**Searching crystals that contain indium for a target band gap**

To determine which of 13 crystals that contain indium has a band gap of 1.23 eV (tolerance 0.04 eV), successive PBE+D3(BJ) calculations were performed in GPAW 26.7.0, one candidate at a time. Structural relaxation had been performed separately, using PBEsol, before the properties were calculated.

The candidates and their known mean atomic masses are listed in the table below.

| candidate | mean atomic mass (u) |
|---|---|
| Cs2LiInCl6 (P4/mmm) | 60 |
| Al4GaInSb6 (P3m1) | 85 |
| AlGa2InAs4 (Pm) | 73 |
| GaIn3As2P2 (Amm2) | 78 |
| GaInBiAs (Pmm2) | 117 |
| In3Sb2As (P3m1) | 110 |
| ZnIn2Se4 (I-4) | 87 |
| Al2InAsP2 (Imm2) | 51 |
| In5TlBi6 (P-4m2) | 169 |
| AlIn2As2P (Imm2) | 73 |
| InBSbP (Pmm2) | 70 |
| GaIn3Bi2Sb2 (Cm) | 134 |
| In2Au (antifluorite) | 142 |

Among crystals that contain indium, earlier results show that a higher mean atomic mass generally goes with a smaller band gap. This trend guided the choice of candidates.

In2Au was calculated first, with a band gap of 0.00 eV. To raise the value, a candidate with a lower mean atomic mass was selected. Al2InAsP2, with 51 u, gave 1.24 eV. As the value lies within the tolerance, this is the crystal sought, found after two runs.